You wanted to know which of the 12 crystals that contain lead has a maximum zone-centre phonon frequency without LO shift of 766 cm⁻¹, within 20 cm⁻¹. Since the maximum zone-centre phonon frequency without LO shift has to be calculated for one candidate at a time, I ran them one after another with PBE in VASP 6.6.1. Each candidate's mean nearest-neighbour distance was already available from earlier calculations, and the table below lists them.

| candidate | structure | mean nearest-neighbour distance (Å) |
|---|---|---|
| MgPbS2 | R3m | 2.567 |
| CaZr2PbO6 | P4/mmm | 2.251 |
| Pb5Te4S | I4/mmm | 3.154 |
| SnPbTeS | Pmmn | 2.994 |
| Ca2PbP2 | P-4m2 | 2.958 |
| ZrTiPb2O6 | R3m | 2.067 |
| MnPbO4 | Cmmm | 1.962 |
| Ba2HfPbO6 | Fm-3m | 2.274 |
| AgAuPb2 | Heusler | 3.170 |
| Pb2SeS | Pmmn | 3.019 |
| K2Pb2SbP | P3m1 | 3.063 |
| Zn2PbSe2S | P-3m1 | 2.729 |

The choice was guided by earlier results for crystals that contain lead, where those with a larger mean nearest-neighbour distance mostly have a lower maximum zone-centre phonon frequency without LO shift.

I started with Ba2HfPbO6, whose maximum zone-centre phonon frequency without LO shift came out at 726 cm⁻¹. Since the result was below the target, I moved to CaZr2PbO6, with a smaller mean nearest-neighbour distance of 2.251 Å, and got 760 cm⁻¹. That makes this crystal the one being looked for, and the search stops here.